Among 12 crystals of space group Cm that contain phosphorus, a crystal with a Debye temperature of 512 K within 10 K is sought. The candidates are calculated one after another with PET-MAD-S 1.6 in UPET.

The following table lists the candidates together with their mean nearest-neighbour distance, taken from earlier calculations.

\begin{tabular}{lr}
\hline
candidate & mean nearest-neighbour distance (Å) \\
\hline
Al5Sb2As2P & 2.48 \\
Al7AsP6 & 2.38 \\
B8PN7 & 1.58 \\
Al5In2SbAsP5 & 2.42 \\
Al6Sb3As2P & 2.49 \\
In6Sb3As2P & 2.66 \\
Ga6Sb3As2P & 2.48 \\
In4SbAsP2 & 2.60 \\
Al2GaIn2P5 & 2.40 \\
In3SbAsP & 2.62 \\
AlGa2SbP2 & 2.41 \\
GaIn2As2P & 2.47 \\
\hline
\end{tabular}

For crystals of space group Cm that contain phosphorus, it is known from earlier results that the Debye temperature is mostly lower where the mean nearest-neighbour distance is larger. This relation served as a guide in the search.

Calculation of Al2GaIn2P5 as the first candidate yields 381 K. This result is too low, so a crystal with a smaller mean nearest-neighbour distance is taken next: Al7AsP6, with a mean nearest-neighbour distance of 2.38 Å. It gives 513 K. The target of 512 K is reached within the tolerance, and the search was completed after two runs with this crystal.